Among 8 crystals of space group P-6m2 that contain oxygen, the aim is one with a density of states near the Fermi level of 0.489 states/eV per atom, give or take 0.020 states/eV per atom. The density of states near the Fermi level is calculated with LDA in CP2K 2026.2 for one candidate after another.

Each candidate comes with a known mean atomic mass, shown in the following table.

| candidate | mean atomic mass (u) |
|---|---|
| Al2CdSnO6 | 38.11 |
| In2CdSnO6 | 55.68 |
| GaCuO2 | 41.32 |
| ZnAl2GeO6 | 28.80 |
| Ga2CdSnO6 | 46.66 |
| Zr2PbO3 | 72.94 |
| Zr2GeO3 | 50.51 |
| ZnGa2GeO6 | 37.34 |

Guided by earlier results for crystals of space group P-6m2 that contain oxygen, the search relies on the finding that those with a higher mean atomic mass mostly show a higher density of states near the Fermi level. A calculation for ZnAl2GeO6 opens the search and yields 0.076 states/eV per atom. To bring the value up, a crystal with a higher mean atomic mass is chosen: In2CdSnO6, at 55.68 u. It gives 0.095 states/eV per atom. Since the value is below the target, Zr2PbO3 follows, its mean atomic mass of 72.94 u being higher. It returns 0.504 states/eV per atom. That matches the target of 0.489 states/eV per atom, so this crystal is the one sought.